Crystals of space group Pmm2 selected by longitudinal speed of sound

This section identifies which of 12 crystals of space group Pmm2 has a longitudinal speed of sound of 5.75 km/s, within 0.08 km/s. The longitudinal speed of sound is calculated for one candidate at a time with MACE-MPA-0 in MACE. From earlier calculations, the candidates have the following values of volume per atom.

| candidate | volume per atom (Å³) |
|---|---|
| Co2NiRh | 11.912 |
| Ni12Sn3Sb | 12.900 |
| In3Au3Sb2 | 26.253 |
| MnFe2Co3Ni6 | 11.265 |
| InCuSeS | 23.599 |
| Al3SbAsP | 24.160 |
| Ca2TiSnO6 | 13.080 |
| Ga2In2SbAs2P | 27.294 |
| TaNbSiC | 14.532 |
| Ti2NbCo8Cu | 12.373 |
| AlCuRu2 | 13.573 |
| Fe2Co3Ni2Pd | 11.930 |

Among crystals of space group Pmm2, a larger volume per atom has in earlier results mostly gone together with a lower longitudinal speed of sound, and the selection follows this relation. The first candidate is Ga2In2SbAs2P, with a longitudinal speed of sound of 4.14 km/s. This is too low, so a crystal with a smaller volume per atom is taken next: TaNbSiC, whose volume per atom is 14.532 Å³. It gives 4.93 km/s. As the result falls short of the target, the next candidate has a smaller volume per atom. This is MnFe2Co3Ni6, at 11.265 Å³, which gives 6.02 km/s. The last two results, taken on a straight line, point to a volume per atom of about 12.074 Å³. The closest remaining crystal, Fe2Co3Ni2Pd with 11.930 Å³, gives 5.77 km/s. With its result inside the tolerance, this crystal is the one sought, and no further candidates are examined.